Using UPET 0.3.1 and PET-OMAD-S, a series of runs was performed on BP (wurtzite) to locate the biaxial strain in the (0001) plane at which its volume per atom equals 11.897 Å³ within 0.040 Å³. Calculations are available only at -1, 0, +1 and +2 %.

A first calculation at 0 % gives a value of 11.556 Å³. So far the value is too low. It is known that stretching a crystal usually gives it more volume. The search therefore continues with +1 %, and the result is 11.768 Å³. The last two runs, joined by a straight line, point to approximately +1.6 %. At +2 %, the closest available setting, the value is 11.985 Å³. Neither +1 % nor +2 %, the two neighbouring settings whose results enclose 11.897 Å³, comes within the tolerance. The nearer result belongs to +2 % and amounts to 11.985 Å³. A linear estimate between the two points gives about +1.6 % for the target.